### Search over biaxial strain in the (0001) plane for a target density of states near the Fermi level of Cu6PtIr3 (P-6m2)

The aim was to find the biaxial strain in the (0001) plane at which the density of states near the Fermi level of Cu6PtIr3 (P-6m2) reached 0.89 states/eV per atom, within 0.01 states/eV per atom. This was determined by calculations with PW91 in SIESTA. The crystal structures had been relaxed beforehand with PBEsol. No settings other than -2.4, -1.2, 0, +1.2 and +2.4 % could be used for the runs.

Starting at 0 %, the calculation gave a value of 0.92 states/eV per atom.

The result exceeded the target. With only one run, the direction of change was not yet known, so a further run was made at +2.4 %, which gave 0.99 states/eV per atom.

A linear estimate put the target at approximately -1.0 %. The closest setting that could be used was -1.2 %, where the result was 0.90 states/eV per atom.

The value was within the tolerance, so the search concluded after three runs.